The task is to find, among 11 films with (110) faces, a crystal whose ionisation energy is 8.23 eV. A deviation of 0.20 eV is allowed. The calculations use HSE06 in VASP 6.6.1, one crystal after another. Structure relaxation was done earlier, with r2SCAN. Each candidate's band gap is known from earlier calculations and is shown in the table.

| candidate | crystal structure | film | band gap (eV) |
|---|---|---|---|
| BSi2As(110) | I-42d | 3.6 Å | 0.7 |
| CuI(110) | zinc blende | 12.6 Å | 2.9 |
| SrCaPCl(110) | P4/mmm | 12.1 Å | 1.5 |
| In2SbAs(110) | I-42d | 13.4 Å | 1.1 |
| CsNa2Bi(110) | Heusler | 5.7 Å | 0.4 |
| GaN(110) | rock salt | 13.4 Å | 1.0 |
| SnSiO4(110) | C222_1 | 15.4 Å | 4.4 |
| Mg2C(110) | antifluorite | 7.7 Å | 0.9 |
| Hf2InPt2Sb(110) | I-42d | 4.5 Å | 0.3 |
| ThSiO4(110) | I4_1/amd | 12.6 Å | 5.9 |
| LaVO4(110) | I4_1/amd | 7.9 Å | 4.4 |

To choose, we look at earlier results for films with (110) faces. There, a higher ionisation energy mostly goes with a larger band gap.

1. The first candidate is CuI(110). Its ionisation energy comes out as 5.60 eV.
2. This is too low. So we pick a crystal with a larger band gap: ThSiO4(110), with 5.9 eV. It gives 8.10 eV.

The search ends here, since this crystal is the one we looked for.